Finding a crystal with a set minimum direct gap among crystals that contain tin

Which of 12 crystals that contain tin reaches a minimum direct gap of 1.8 eV? A deviation of up to 0.1 eV is accepted. The candidates are calculated one after the other, using HSE06 in VASP. Each crystal structure was first relaxed with PBE. The present values were calculated afterwards.

Known mean atomic masses of the candidates:

| candidate | mean atomic mass (u) |
|---|---|
| Si3GeSn2 (P3m1) | 65.72 |
| TiGe2SnO6 (R3m) | 40.78 |
| Ti2SnO6 (C222) | 34.49 |
| SnS2 (P6_222) | 60.94 |
| GeSn2Te2Se (P-3m1) | 107.37 |
| SnO2 (P6_222) | 50.24 |
| Ge2SnTe3 (Cm) | 107.80 |
| SiGeSn2 (R3m) | 84.53 |
| BaTi2SnO6 (I4mm) | 44.78 |
| HfGeSn2O8 (Imm2) | 51.38 |
| SnSe2 (P6_222) | 92.22 |
| Ti3SnS8 (P-4m2) | 43.23 |

For crystals that contain tin, earlier results link the mean atomic mass to the minimum direct gap. A higher mean atomic mass mostly means a smaller minimum direct gap. Candidates are chosen accordingly. The first candidate is HfGeSn2O8. Its minimum direct gap comes out as 3.1 eV. The last result is too high. A crystal with a higher mean atomic mass is next. This is Si3GeSn2, with a mean atomic mass of 65.72 u. It gives 0.3 eV. The target should lie near a mean atomic mass of 58.04 u, by a straight line through the last two results. SnS2 has 60.94 u, the nearest value left. The calculation gives 1.8 eV. This is the crystal looked for. The search concludes.